### Identifying, among crystals of two elements, a crystal of given band gap

The task is to find which of 12 crystals of two elements has a band gap of 5.120 eV, within 0.200 eV. The band gap is calculated for one candidate at a time with mBJ in VASP 6.6.1. The crystal structures had been relaxed beforehand with PBEsol. Known values of the mean atomic mass are available for all candidates and are given in the following table.

| candidate | structure | mean atomic mass (u) |
|---|---|---|
| SiC | zinc blende | 20 |
| HgS | wurtzite | 116 |
| InN | zinc blende | 64 |
| Ge3N4 | P31c | 39 |
| HfSe2 | P4_2/nmc | 112 |
| SiO2 | C222_1 | 20 |
| SnO2 | P4_2/mnm | 50 |
| Ga2O3 | Cmcm | 37 |
| K2S | Pnma | 37 |
| CsAu | CsCl type | 165 |
| Al2Os | I4/mmm | 81 |
| Na2O | antifluorite | 21 |

For crystals of two elements, earlier results indicate that the band gap is mostly smaller where the mean atomic mass is higher. This trend is used to select the next candidate.

The first candidate is Al2Os, with a calculated band gap of 0.425 eV. This is below the target, so a crystal with a lower mean atomic mass is taken next: SiO2, with a mean atomic mass of 20 u. It gives 8.785 eV. A straight line through the last two results places the target at a mean atomic mass of about 47 u. Of the remaining candidates, SnO2 comes closest, at 50 u, and gives 2.846 eV. A linear estimate from the last two results puts the target near a mean atomic mass of 39 u. The nearest remaining candidate is Ge3N4 (39 u), which yields 3.727 eV. Joining the two latest results by a straight line gives a mean atomic mass of roughly 22 u for the target. Among those left, Na2O, with 21 u, lies nearest. Its result is 5.118 eV. The value is within the tolerance of the target, so this is the crystal that was looked for, and five runs were needed.